Selecting from crystals that contain carbon by mean nearest-neighbour distance

The task: find one of 11 crystals that contain carbon whose mean nearest-neighbour distance is 2.191 Å, within 0.020 Å. We calculate candidates one by one with RPBE in GPAW.

We already know the mean atomic mass for each candidate:

```
candidate            mean atomic mass (u)
TaSiC2 (P3m1)                        58.3
TiC (zinc blende)                    29.9
SiC (wurtzite)                       20.0
TiVC2 (P4/mmm)                       30.7
CdCO3 (R-3c)                         34.5
SiC3 (P-4m2)                         16.0
TaC (rock salt)                      96.5
SnC (zinc blende)                    65.4
GeSiC2 (P4/mmm)                      31.2
ZrVC2 (P4/mmm)                       41.5
Be2C (antifluorite)                  10.0
```

Among crystals that contain carbon, a higher mean atomic mass mostly goes with a larger mean nearest-neighbour distance, as earlier results show. This guides our next pick. Candidate one is SiC3. The calculation gives 1.707 Å. This is too low. So we pick a crystal with a higher mean atomic mass: SnC, with 65.4 u. It gives 2.215 Å. Fit a straight line to the last two results. The target sits at a mean atomic mass of about 63.1 u. TaSiC2, with 58.3 u, is the best match left and yields 1.983 Å. Compare the remaining candidates with the range from 58.3 u to 65.4 u. The results so far and the search rule put the wanted mean atomic mass inside this range. No untried candidate lies inside it. The search therefore ends without a result. Of the crystals computed, SnC gives the closest value, 2.215 Å.